# Finding a match in mean nearest-neighbour distance among crystals of space group R3m

I wanted one of 10 crystals of space group R3m with a mean nearest-neighbour distance of 2.86 Å, within 0.03 Å. The candidates were calculated one by one with SevenNet-l3i5 in SevenNet 0.13.0.

These are the candidates, along with their mean atomic mass, which is already known:

| candidate | mean atomic mass (u) |
|---|---|
| GaInFeO4 | 43 |
| Al8Sb3AsP4 | 49 |
| Ga5SbAs3P | 73 |
| GaInCdO4 | 52 |
| Nb2AlCo7Mo3 | 70 |
| MgSnAs2 | 73 |
| GaInSbN | 80 |
| Ag3Au3Sn2 | 144 |
| KGdSeO | 73 |
| AlIn3Sb2P2 | 85 |

The earlier results for crystals of space group R3m point to a trend: a higher mean atomic mass mostly goes along with a larger mean nearest-neighbour distance. That's what guides the choice here.

The first calculation is for Al8Sb3AsP4. It gives 2.46 Å.

Since the result is below the target, I picked a crystal with a higher mean atomic mass, AlIn3Sb2P2 with 85 u, and got 2.65 Å.

That's too low, so next is a crystal with a higher mean atomic mass: Ag3Au3Sn2, at 144 u. It gives 2.90 Å.

After three runs, I have to report that the search came up empty. The results and the search rule both point to a mean atomic mass somewhere between 85 u and 144 u, and there's no untried candidate in that interval. Ag3Au3Sn2's value of 2.90 Å was the nearest we got.